**Screening crystals of space group Imm2 that contain arsenic for a target maximum zone-centre phonon frequency without LO shift**

Calculations with the unnamed code at the r2SCAN level were carried out candidate by candidate to find which of 10 crystals of space group Imm2 that contain arsenic has a maximum zone-centre phonon frequency without LO shift of 358.97 cm⁻¹ within 5.00 cm⁻¹. The mean atomic mass of each candidate, which was already known, is listed in the following table.

```
candidate,mean atomic mass (u)
In5Sb3As2,108.9
Al5Sb2As3,60.3
Ga5AsP4,54.7
Ga2InAs3,79.8
In5AsP4,77.3
Al5AsP4,33.4
In5As4P,90.5
Ga5As4P,67.9
Ga5Sb2As3,81.7
Ga2In3As5,85.9
```

In earlier results for crystals of space group Imm2 that contain arsenic, crystals with a higher mean atomic mass mostly had a lower maximum zone-centre phonon frequency without LO shift, which guides the selection here.

1. For the first candidate, In5Sb3As2, the calculation gives 213.05 cm⁻¹.
2. The value lies below the target, and the next candidate, Ga5As4P, has a lower mean atomic mass of 67.9 u. It yields 359.38 cm⁻¹.

With this result, the search has found the crystal it was looking for, after two runs.